For Al2SbAs (R3m) we are looking for the strain along [11-20] under uniaxial stress that gives a uniaxial stress of 0.84 GPa, with a tolerance of 0.20 GPa. The calculations use PBEsol in VASP. The list of possible settings is short: -2, -1, +1 and +2 %. Nothing outside that list can be run.

At +2 %, our first calculation comes out at 1.66 GPa. The result is too high. It helps to recall that more stretching needs more tensile stress. Following that, we try -1 %, which gives -0.89 GPa. Putting a straight line through the last two results puts the target at roughly +1.0 %. The closest setting is +1 %, and there we get 0.85 GPa. Close enough, so no further runs are needed.